Among 11 crystals of three elements, find one with a minimum direct gap of 3.3 eV to within 0.1 eV. Each candidate needs its own PBE calculation in SIESTA. The structures were relaxed beforehand with r2SCAN. We start from the mean atomic mass, which is known for all candidates:

\begin{tabular}{lrr}
\hline
candidate & structure & mean atomic mass (u) \\
\hline
Pb6SeS5 & C2/m & 123.54 \\
YNbO4 & P2\_1/c & 40.97 \\
TaNbSe5 & Pmm2 & 95.53 \\
Ge3Sn3N8 & C2 & 49.01 \\
Ca5ZnO6 & Amm2 & 30.15 \\
SiGeO4 & Pnc2 & 27.45 \\
Al4As3P & Pmm2 & 45.46 \\
Zn4CdS5 & P3m1 & 53.42 \\
NbVO5 & Pmn2\_1 & 31.98 \\
Al2AsP & Pmn2\_1 & 39.96 \\
Zr3Ge3N8 & C2 & 43.12 \\
\hline
\end{tabular}

We use a rule from earlier results for crystals of three elements. A higher mean atomic mass usually comes with a smaller minimum direct gap. This guides the choice.

First up is Zn4CdS5, with a result of 1.7 eV.

This is below the target. Next comes SiGeO4, whose mean atomic mass is lower: 27.45 u. It gives 3.2 eV.

This crystal meets the target of 3.3 eV. The search is complete.